# Picking a crystal by its change in volume per atom from point defects in crystals that contain selenium

The question is which of 13 point defects in crystals that contain selenium has a change in volume per atom of -1.062 %, to within 0.200 %. To answer it, we calculate the change in volume per atom candidate by candidate, using r2SCAN+D3(BJ) in GPAW. Each candidate's distance to the site's neighbours is known from earlier calculations, as shown in this table:

| candidate | crystal structure | defect | mean distance to neighbours (Å) |
|---|---|---|---|
| TaWSe2S2 | P-6m2 | Bi-doped, cell of 24 atoms | 2.92 |
| Nb2W2SeS7 | P3m1 | 14.3% Sb | 3.00 |
| Mo2TeSeS2 | P3m1 | Bi-doped, cell of 24 atoms | 2.87 |
| TaWSeS3 | P3m1 | Sb-doped, cell of 24 atoms | 2.75 |
| SnSeS | P3m1 | 25% P, +0.75% biaxial strain in the (0001) plane | 2.58 |
| Hf4TeSe7 | Pm | 14.3% Bi | 3.06 |
| Ta2Se | P4/nmm | 12.5% Sb | 3.02 |
| Zn2Cd2TeSe3 | P3m1 | 25% Al | 2.55 |
| PtTeSe | P3m1 | Rh-doped, cell of 27 atoms | 2.57 |
| W2SeS3 | Pmm2 | Re-doped, cell of 24 atoms | 2.39 |
| WMoTe2Se2 | P3m1 | V-doped, cell of 24 atoms | 2.58 |
| Mo4Se5S3 | P3m1 | Nb-doped, cell of 36 atoms | 2.50 |
| Pt2SnSe6 | P-3m1 | 25% In | 2.72 |

Here is a helpful pattern from earlier results: among point defects in crystals that contain selenium, the distance to the site's neighbours and the change in volume per atom mostly rise together. So we let the distance to the site's neighbours guide our choice.

1. We start with Rh-doped PtTeSe. Its change in volume per atom comes out as -0.357 %.
2. We are above the target, which points to a smaller distance to the site's neighbours. The next candidate is Zn2Cd2TeSe3 with 25% Al, with a distance to the site's neighbours of 2.55 Å, and it gives -1.124 %.

So this is the crystal we were looking for, and the search stops here after two runs.